A screen of crystals of space group P4/mmm by minimum direct gap

Which of 10 crystals of space group P4/mmm has a minimum direct gap of 3.247 eV, within 0.100 eV? The minimum direct gap is calculated for one candidate at a time. The calculations use HSE06@PBE in GPAW. The structures came from an earlier relaxation. That relaxation used PBE. The table lists the mean atomic mass of each candidate. These values are already known.

```
candidate  mean atomic mass (u)
K2SnPbCl6                 61.68
TaInGe2O6                 53.70
Li2ClF                    17.08
Cs3Na2Cl5                 62.20
TaInSn2O6                 62.92
Na2TaNbO6                 41.58
Ca2NbAlO6                 29.60
Sr2GaAgO4                 52.10
LiInBr2                   70.39
Li2TaNbO6                 38.37
```

The choice is guided by earlier results. In crystals of space group P4/mmm, the mean atomic mass and the minimum direct gap mostly move in opposite directions. A higher mean atomic mass points to a smaller minimum direct gap.

1. First comes Li2TaNbO6. Its result is 3.886 eV.
2. Too high. The next candidate needs a higher mean atomic mass. That is Sr2GaAgO4, at 52.10 u. Its result is 3.259 eV.

The value lies within the tolerance. The crystal we wanted has been found.